For SiGeN2O (Cm), the biaxial strain in the (001) plane is sought at which a band gap of 3.940 eV is obtained, with a tolerance of 0.030 eV. All runs were carried out with PBE in CP2K. The structures used here were obtained from a previous relaxation with LDA. Runs are possible at -1.5, 0, +1.5 and +3 % only, and no other settings were considered.

The search is started at 0 %, which yields 3.784 eV. With the value too low and the direction of change not yet known, a second setting, -1.5 %, is tried. This gives 3.959 eV. Since the deviation from 3.940 eV is within the tolerance, this setting was accepted and the search was terminated after two runs. An interpolation between the runs places the exact value of 3.940 eV at about -1.34 %.